# Which biaxial strain in the (010) plane gives CoNiSiGe (Pmm2) the wanted density of states near the Fermi level

The density of states near the Fermi level of CoNiSiGe (Pmm2) depends on the biaxial strain in the (010) plane. Which biaxial strain in the (010) plane gives 0.495 states/eV per atom, within 0.005 states/eV per atom? PBEsol calculations in Quantum ESPRESSO are used to find out. Runs are available only at -2.4, -1.2, 0, +1.2 and +2.4 %.

First run: 0 %, giving 0.534 states/eV per atom. This is above the target. To find the direction, a second run is made at +1.2 %. It gives 0.559 states/eV per atom. By a straight line through the last two results, the target lies near −1.9 %. So the next run is at −2.4 %. It gives 0.495 states/eV per atom. That is close enough to 0.495 states/eV per atom. Search done after three runs.